Search over pressure for a target Fermi velocity in ZrH (P4_2/mmc)

The aim is to find the pressure for which ZrH (P4_2/mmc) has a Fermi velocity of 3.965 ×10⁵ m/s, with a tolerance of 0.010 ×10⁵ m/s. Each run is a calculation with LDA in CP2K 2026.2. Keep in mind that runs exist for 0, 3, 6 and 12 GPa only.

Starting at 6 GPa, we obtain 3.902 ×10⁵ m/s.

The result is below the target. A single run does not tell us the direction, so a second one follows at 3 GPa, giving 3.848 ×10⁵ m/s.

A straight line through the two latest points meets the target at roughly 9.5 GPa, so the next run is at the nearest available setting, 12 GPa. It yields 3.961 ×10⁵ m/s.

This meets the target within the tolerance. In total the search took three runs.

For reference, all of these runs are collected in the following table, in the order they were carried out.

```
pressure (GPa)  mean Fermi velocity (×10⁵ m/s)
6                                        3.902
3                                        3.848
12                                       3.961
```